To find the biaxial strain in the (010) plane that brings the density of In5As3P2 (Imm2) to 5.261 g/cm³ within 0.008 g/cm³, a series of PBEsol calculations was run in GPAW. Calculations are, however, available only at -0.75, 0, +0.75 and +1.5 %, so the answer must be drawn from these settings alone.

At 0 %, the calculation yields 5.312 g/cm³.

Because stretching a crystal usually lowers its density, a value that is too high indicates which side of the range to explore. The next run, at +0.75 %, yields 5.262 g/cm³. This agrees with the target of 5.261 g/cm³ to within the tolerance, and the search ends after two runs.